The target is a mean nearest-neighbour distance of 2.2813 Å, with a tolerance of 0.0300 Å. We compute candidates from 10 crystals of space group P4/mmm one after the other, using PBEsol in GPAW 26.7.0.

We start from the mean atomic mass, which is known for all candidates:

\begin{tabular}{lr}
\hline
candidate & mean atomic mass (u) \\
\hline
La2VCuO6 & 48.8 \\
AgRh3 & 104.2 \\
Zr2SnPbO6 & 60.4 \\
Al6Co5Rh & 46.6 \\
Ti5Ru3 & 67.8 \\
AgRu & 104.5 \\
TiVB2 & 30.1 \\
Cd2TeSe & 107.8 \\
Zn2Ru4GeSn & 90.8 \\
CaYAsS & 59.0 \\
\hline
\end{tabular}

Earlier results indicate that, among crystals of space group P4/mmm, the mean nearest-neighbour distance is mostly larger when the mean atomic mass is higher. We let this guide the search.

1. Candidate one is AgRh3, which yields 2.6612 Å.
2. To lower the result, we pick Zr2SnPbO6, whose mean atomic mass is lower at 60.4 u. The calculation gives 2.2325 Å.
3. The last two results define a line that meets the target at a mean atomic mass of roughly 65.4 u. We choose Ti5Ru3, with 67.8 u, and get 2.6250 Å.

The search ends here without a match. The results so far and the search rule place the wanted mean atomic mass between 60.4 u and 67.8 u, but none of the untried candidates falls in that range. The closest value comes from Zr2SnPbO6, at 2.2325 Å.